### Finding the biaxial strain in the (001) plane that gives HfSiO4 (P2_1) a chosen volume per atom

For HfSiO4 (P2_1), I searched for the biaxial strain in the (001) plane that gives a volume per atom of 19.439 Å³ within 0.050 Å³, using calculations with MACE-MPA-0 in MACE 0.3.16. Only -3, -2, -1 and 0 % could be used as settings in my runs.

The first calculation was at 0 %, and the result was 20.424 Å³.

The value so far was too high. Since stretching a crystal usually gives it more volume, I moved to −2 %, which gave 19.653 Å³.

A straight line through the last two runs reaches the target at about −2.6 %. The nearest setting I could use was −3 %, and it gave 19.449 Å³.

Since this lies within the tolerance, I took it as the final result and stopped.